VASP calculations with r2SCAN guide the search. The target is a minimum direct gap of 1.142 eV for TiWO5 (I4mm), within 0.006 eV. We vary the pressure. The geometries are those relaxed with LDA, not with the method used for the values. The runs exist for 0, 1.5, 3 and 6 GPa, and for no other settings.

The first run, at 6 GPa, gives 1.202 eV.

The first run used a setting at one end of the range and gave a value that is too high. Only settings on one side remain. The next run therefore uses 3 GPa, which gives 1.143 eV. We are within the tolerance now, and the search stops after two runs.